The aim was a strain normal to the plane of -0.953 % for CoNi4Cu5 (P-6m2), to within 0.200 %, by adjusting the biaxial strain in the (0001) plane. The calculations used PET-OMat-S in UPET 0.3.1. No settings other than -3, -1.5, +1.5 and +3 % can be used for the runs.

At -3 %, the calculation gives 1.772 %.

Because a crystal that is stretched in a plane usually gets thinner across it, and the current value is too high, the appropriate next step is +1.5 %. The run there gives -0.926 %.

The result is within the tolerance, which ends the search after two runs.